Li2CO3 (C2/c): setting the lattice parameter b with the share of O replaced by S

Using PBEsol in VASP, we look for the share of O replaced by S that brings the lattice parameter b of Li2CO3 (C2/c) to 5.23 Å, with a tolerance of 0.06 Å. The available settings are limited to 0, 16.7, 66.7 and 100 %.

We start at 66.7 % and get 5.93 Å. That is too high, and a single run doesn't tell us which way to go, so a second run is made at 100 %. It gives 6.12 Å.

Since the value moved away from the target, we go the other way to 0 %, which gives 4.99 Å. Drawing a straight line through the last two results, we expect the target near 21 %. We take the closest available setting, 16.7 %, and get 5.24 Å. The result falls within the tolerance, so the search is finished after four runs.